Minimum direct gap of WO3 (P4/nmm) versus strain along [110] under uniaxial stress: search for a target value

Runs with G0W0@PBE in VASP determine at which strain along [110] under uniaxial stress the minimum direct gap of WO3 (P4/nmm) comes to 1.101 eV, within 0.010 eV. The underlying structures come from a prior relaxation with PBEsol. Runs can be made at 0, +1, +2 and +3 % and at no other settings.

At +3 %, the first run yields 0.833 eV. With the value of the first run too low at the extreme setting, the search can proceed in one direction only. It continues with +2 %, giving 1.062 eV. The step was too small. Going further, to +1 %, gives 1.126 eV. Settings +1 % and +2 % are neighbours, and their results lie on either side of the target, 1.101 eV. Neither is within tolerance, so no setting qualifies. The closest result is 1.126 eV, for +1 %, and a straight line between the two reaches the target at about +1.4 %.